Screening crystals of four elements by Debye temperature

Question: which of 13 crystals of four elements has a Debye temperature of 390.50 K, within 10.00 K? We calculate the Debye temperature one candidate at a time, using MACE-MPA-0 in MACE 0.3.16.

Earlier calculations give the mean nearest-neighbour distance of each candidate. The table below lists them.

| candidate | structure | mean nearest-neighbour distance (Å) |
|---|---|---|
| NaNdTa2O6 | Fm-3m | 2.17 |
| TiSnPb2O6 | Pmm2 | 2.07 |
| MgAl4PbO8 | F-43m | 1.99 |
| LiSn2BiO6 | R3 | 2.11 |
| Ti3Co3Si2Sn | P-62m | 2.40 |
| PdPt3Te3Se5 | R3 | 2.63 |
| Sc2AlInN4 | P-4m2 | 2.05 |
| Al3NiCuPt | P3m1 | 2.54 |
| Sr3Ti2RuO9 | P4/mmm | 2.13 |
| Hf4AlGaPt2 | Pmmm | 2.91 |
| Ti2GeSnO8 | Immm | 1.95 |
| Zn4Te2SeS | P3m1 | 2.51 |
| CaHfRu4Ge4 | C2/m | 2.55 |

The choice is guided by earlier results for crystals of four elements. They show that a larger mean nearest-neighbour distance mostly comes with a lower Debye temperature. We start with Sc2AlInN4. The result is 457.50 K. Since the value is too high, we look for a larger mean nearest-neighbour distance. NaNdTa2O6 has 2.17 Å. It gives 397.84 K. This crystal matches the target within the tolerance. The search is done.